A crystal with the wanted band gap among crystals of space group I-42m that contain oxygen

The aim is to find, among 11 crystals of space group I-42m that contain oxygen, one with a band gap of 3.0 eV, within 0.1 eV. We calculate the band gap for one candidate at a time with LDA in GPAW. Earlier calculations have already provided the volume per atom for all candidates. They are:

\begin{tabular}{lr}
\hline
candidate & volume per atom (Å³) \\
\hline
KLaNb2O6 & 12.39 \\
YScAl2O6 & 9.41 \\
KScNb2O6 & 11.53 \\
LuYAl2O6 & 9.65 \\
KYNb2O6 & 11.93 \\
KNb2BiO6 & 12.37 \\
TiSn3O8 & 10.60 \\
SrTi2PbO6 & 11.61 \\
Cu2SiO4 & 10.69 \\
Hf3TiO8 & 10.45 \\
BaCaTi2O6 & 11.61 \\
\hline
\end{tabular}

In earlier results for crystals of space group I-42m that contain oxygen, the ones with a larger volume per atom have mostly had a smaller band gap. We use this to pick the next candidate. We start with Cu2SiO4, which gives 0.0 eV. Too low. We move to a smaller volume per atom and try YScAl2O6 (9.41 Å³), which gives 3.0 eV. That fits, so the search stops with this crystal.